**A search over the strain along [11-20] under uniaxial stress for a desired density in TiTa5Al2C4 (P3m1)**

At which strain along [11-20] under uniaxial stress does the density of TiTa5Al2C4 (P3m1) come to 11.50 g/cm³, within a tolerance of 0.01 g/cm³? Calculations with LDA, carried out in VASP, are used to answer this. Runs were possible at -2.4, -1.6, -0.8 and 0 % only, and the discussion below is confined to these settings.

At 0 %, the initial calculation yields a value of 11.40 g/cm³. At -1.6 %, the calculation gives 11.50 g/cm³. This setting was selected because the preceding value was too low and because stretching a crystal usually lowers its density. The deviation from the target is within the tolerance. The search is accordingly complete after two runs.